**Search over share of Sb replaced by As for a target shear modulus of AlGa5Sb6 (C222)**

A search was made for the share of Sb replaced by As that brought the shear modulus of AlGa5Sb6 (C222) to 27.02 GPa, within 0.40 GPa, using calculations with MACE-MPA-0+D3(BJ) in MACE 0.3.16. Only the settings 0, 33.3, 66.7, 83.3 and 100 % were accessible to the calculations.

At 33.3 %, the initial calculation yielded 27.94 GPa.

The value was above the target. To establish the direction of change, a second run was made at 0 %, and it gave 25.81 GPa.

The target of 27.02 GPa lay between the results for the neighbouring settings 0 % and 33.3 %, but neither came within the tolerance. The closer of the two was 33.3 %, with 27.94 GPa. A straight-line interpolation between the two results placed the target at about 19 %.